Finding the biaxial strain in the (110) plane at which MnFeNiPt (P4mm) reaches a target Fermi velocity

Which biaxial strain in the (110) plane gives MnFeNiPt (P4mm) a Fermi velocity of 4.065 ×10⁵ m/s, allowing 0.010 ×10⁵ m/s? The answer comes from calculations with revTPSS, run in VASP 6.6.1. The structures used here come from an earlier relaxation with PBEsol. Runs can only be done at -2.4, -1.6, -0.8 and 0 %. Nothing in between is available.

A first run at 0 % gives a value of 4.123 ×10⁵ m/s. With the first run at an extreme setting giving too high a value, there was only one way to go, and -1.6 % was run next, giving 3.959 ×10⁵ m/s. A straight line through the last two runs reaches the target at about -0.57 %. The nearest available setting is -0.8 %, which gives 4.062 ×10⁵ m/s. This meets the tolerance, which ends the search after three runs.